## Crystals that contain gallium: a search by minimum direct gap

Here we have 8 crystals that contain gallium, and we look for one with a minimum direct gap of 1.90 eV, within 0.07 eV. The minimum direct gap is calculated for one candidate at a time with PBE+D3(BJ) in SIESTA 5.4.2. Each candidate's mean nearest-neighbour distance is known from earlier calculations, as shown in this table:

```
candidate	structure	mean nearest-neighbour distance (Å)
AlGa3In2N6	P3m1	1.9740
Ga2SbP	P-4m2	2.4780
AlGaO3	Cm	1.8403
GaInP2	R3m	2.4251
GaAs	wurtzite	2.4745
Ga4SbAsP2	P-42m	2.4482
Ga2TeSe	P-3m1	2.5300
GaInAsP	I2_12_12_1	2.4595
```

To choose well, we use what earlier results show for crystals that contain gallium, namely that a larger mean nearest-neighbour distance mostly comes with a smaller minimum direct gap.

For Ga4SbAsP2, the first one we try, the minimum direct gap is 0.31 eV.

We are below the target, which points to a smaller mean nearest-neighbour distance. The next candidate is AlGa3In2N6, with a mean nearest-neighbour distance of 1.9740 Å, and it gives 0.46 eV.

Since the result is too low, the next candidate should have a smaller mean nearest-neighbour distance. We take AlGaO3 (1.8403 Å) and get 3.13 eV.

Here the search comes to an end without a hit. To see why, look at the range: based on what we have computed and the rule behind the search, the mean nearest-neighbour distance should sit between 1.8403 Å and 1.9740 Å. Every candidate still left lies outside it. Of the crystals we did compute, AlGaO3 came closest, with 3.13 eV.